At what thickness of a film with (11-20) faces does CdS (wurtzite) reach an electron affinity of 4.1 eV, to within 0.1 eV? To find out, we run PBEsol calculations in GPAW at several settings. Only the following settings are available for runs: 4.1, 6.2, 8.3 and 10.3 Å.

The first run, at 10.3 Å, gives 4.4 eV.

With the first run at the end of the range already too high, every remaining candidate lies on one side. The workflow picks 6.2 Å and obtains 4.1 eV. Since the value is within the tolerance, the workflow stops at this point.